We want to find the pressure at which the lattice parameter c of Zn2Ge2AsP3 (C2) comes to 5.417 Å, to within 0.006 Å, and use r2SCAN calculations in VASP 6.6.1 for this purpose. The calculations can only be run at the following settings: 0, 1.5, 3, 4.5 and 6 GPa.

The first run, at 0 GPa, gives 5.511 Å. Our current result is too high. We know from physics that pressure usually shortens the lattice parameters. This points to 1.5 GPa as the next setting, and the calculation gives 5.478 Å. Drawing a straight line through the last two results, we expect the target near 4.3 GPa. We run the closest available setting, 4.5 GPa, and obtain 5.420 Å. The result therefore meets the target of 5.417 Å within the tolerance, and we end the search.